## Search among crystals that contain bismuth for a target band gap

Among 8 crystals that contain bismuth, the search looks for a band gap of 0.54 eV, allowing 0.09 eV. Each candidate is calculated separately with r2SCAN+rVV10 in the unnamed plane-wave code.

For each candidate, the mean atomic mass is known in advance. The table lists it.

| candidate | structure | mean atomic mass (u) |
|---|---|---|
| BiVO4 | I4_1/amd | 53.99 |
| BiTe | Fm-3m | 168.29 |
| BiVO4 | I4_1/a | 53.99 |
| Bi2Te3 | tetradymite | 160.15 |
| CaBi2 | Cmcm | 152.68 |
| Bi2TeSe2 | R-3m | 140.70 |
| Bi2Te2Se | R-3m | 150.43 |
| Bi2Se3 | tetradymite | 130.97 |

The search is guided by earlier results for crystals that contain bismuth, in which a higher mean atomic mass mostly came with a smaller band gap. Run 1: CaBi2, with a band gap of 0.00 eV. Below target, so the next candidate is Bi2Se3, with a lower mean atomic mass of 130.97 u. It gives 0.60 eV. This crystal is the one sought, and the search stops after two runs.